**Screening crystals that contain selenium for a target band gap**

This search looks for a crystal with a band gap of 0.683 eV, within 0.070 eV, among 12 crystals that contain selenium. The band gap is calculated with HSE06 in PySCF, one candidate at a time. The crystal structures were relaxed beforehand with PBEsol. The following table lists the mean atomic mass of the candidates, which is already known.

| candidate | mean atomic mass (u) |
|---|---|
| KInSe2 (I4/mcm) | 78.0 |
| Pb4TeSeS2 (Pm) | 137.4 |
| Pb4SeS3 (Pm-3m) | 125.5 |
| ZnPbSe2 (P6_3mc) | 107.6 |
| Hg2TeSe (P-4m2) | 151.9 |
| Cd3HgSe4 (Cm) | 106.7 |
| Pb3TeSeS (P3m1) | 143.4 |
| Zn3TeSeS (Imm2) | 72.5 |
| CdHgTeSe (P3m1) | 129.9 |
| Zn4TeSe2S (Pmm2) | 72.4 |
| LiInSe2 (P3m1) | 69.9 |
| Y2TeSe2 (I-4m2) | 92.7 |

Earlier results for crystals that contain selenium show that those with a higher mean atomic mass mostly have a smaller band gap. This guides the choice of candidates. Candidate one is CdHgTeSe. It yields 0.232 eV. Since the value is too low, the next crystal needs a lower mean atomic mass. ZnPbSe2 has a mean atomic mass of 107.6 u. Its calculated value is 1.046 eV. A straight line through the last two results puts the target at a mean atomic mass of about 117.5 u. Among the remaining candidates, Pb4SeS3 comes nearest, at 125.5 u. It gives 0.757 eV. Search outcome: no match. The wanted crystal should have a mean atomic mass between 125.5 u and 129.9 u, according to the results and the rule that guided the search. The remaining candidates all lie outside this range. Of the crystals computed, Pb4SeS3 came closest, with 0.757 eV.